Adjusting biaxial strain in the (0001) plane to reach a target density for Si3N4 (P6_3/m)

Question: at which biaxial strain in the (0001) plane does the density of Si3N4 (P6_3/m) reach 3.089 g/cm³, within 0.007 g/cm³? Answered with PBE calculations in the unnamed plane-wave code. Runs are limited to -1.5, -0.75, 0, +0.75 and +1.5 %.

Initial setting 0 % gives 3.130 g/cm³.
Current value: too high. It is known that stretching a crystal usually lowers its density. This points to +1.5 % as the next setting, and it gives 3.055 g/cm³.
From a linear estimate, the target lies at about +0.82 %. Running the nearest setting, +0.75 %: 3.092 g/cm³.
This is within the tolerance, so the search ends.